### Screening of crystals of four elements for a target density

Of 11 crystals of four elements, one is sought whose density comes to 6.8 g/cm³, within 0.2 g/cm³. Each candidate is calculated in turn with LDA in VASP. The mean atomic mass of the candidates, known in advance, is listed below.

| candidate | structure | mean atomic mass (u) |
|---|---|---|
| TiFeNiRe | P4mm | 87 |
| La2CoAuSb4 | P-4m2 | 128 |
| Ba2SbPS6 | Fm-3m | 62 |
| LiZnAuSn | F-43m | 97 |
| NbRuCN | R3m | 55 |
| WSnSeS3 | P3m1 | 80 |
| Zr2TeSO2 | P2_1 | 62 |
| V4WMoO16 | C2 | 34 |
| CeZnSbO | P4/nmm | 86 |
| PbSbAsO6 | P312 | 56 |
| BaCaHf2O6 | Fm-3m | 63 |

For crystals of four elements, earlier results link a higher mean atomic mass to a higher density in most cases. The choice of the next candidate follows this trend.

First comes BaCaHf2O6. Its density is 7.7 g/cm³. Too high, so the search moves to a lower mean atomic mass. The choice is PbSbAsO6, with 56 u, which gives 6.9 g/cm³. This crystal meets the target of 6.8 g/cm³ within the tolerance and is the one that was looked for.